HSE06@PBE calculations in GPAW, done one candidate at a time, are used to find which of 10 crystals of space group R3m has a minimum direct gap within 0.10 eV of 1.52 eV. The crystal structures used here had been relaxed beforehand with r2SCAN.

We already have the mean atomic mass for each crystal, as follows.

```
candidate,mean atomic mass (u)
KNO3,20
CsGeI3,117
CsAlBr2Cl2,65
NaGeI3,95
KIO3,43
RbClO3,34
KSe3Br,71
AlInO3,38
GaBP2,36
LiNO3,14
```

The choice is guided by earlier results for crystals of space group R3m, in which a higher mean atomic mass mostly goes with a smaller minimum direct gap.

Starting with KSe3Br, we obtain 2.18 eV.

The result lies above the target, so we pick NaGeI3, whose mean atomic mass of 95 u is higher. Its result is 1.45 eV.

With this result inside the tolerance, the search stops here, after two runs.